## Data for crystals that contain caesium: locating a given band gap

Among 10 crystals that contain caesium, one with a band gap of 5.8 eV is wanted, to within 0.1 eV. The band gap is obtained for each candidate in turn with HSE03, using VASP 6.6.1. Each structure had first been relaxed with r2SCAN.

Known values of mean atomic mass for the candidates are as follows.

| candidate | mean atomic mass (u) |
|---|---|
| CsLaSe2 (R-3m) | 107.4 |
| CsZnF3 (cubic perovskite) | 51.1 |
| CsYSe2 (R-3m) | 94.9 |
| CsCaF3 (cubic perovskite) | 46.0 |
| CsCu2Br3 (Cmcm) | 83.3 |
| Cs4Ni3HgF12 (R-3m) | 56.8 |
| CsCoCl3 (P6_3/mmc) | 59.6 |
| CsScSe2 (R-3m) | 84.0 |
| Cs4CdNi3F12 (R-3m) | 52.4 |
| Cs4MnNi3F12 (R-3m) | 49.5 |

Previous work on crystals that contain caesium shows that a higher mean atomic mass usually goes with a smaller band gap. Within crystals that contain caesium, this serves as a guide when choosing which candidate to calculate.

The first calculation, for CsYSe2, yields 2.5 eV. That falls short, so the next candidate is CsCoCl3, with a lower mean atomic mass of 59.6 u. The calculation gives 2.9 eV. Too low, so the search moves to a lower mean atomic mass. CsCaF3, at 46.0 u, yields 8.9 eV. The last two results, taken on a straight line, point to a mean atomic mass of about 53.0 u. Of those still untried, Cs4CdNi3F12 (52.4 u) lies closest, and it gives 5.5 eV. A linear estimate based on the last two results puts the required mean atomic mass at about 51.8 u. The nearest candidate left is CsZnF3, with 51.1 u, and the calculation gives 5.9 eV. This crystal matches the target within the tolerance and is the one sought.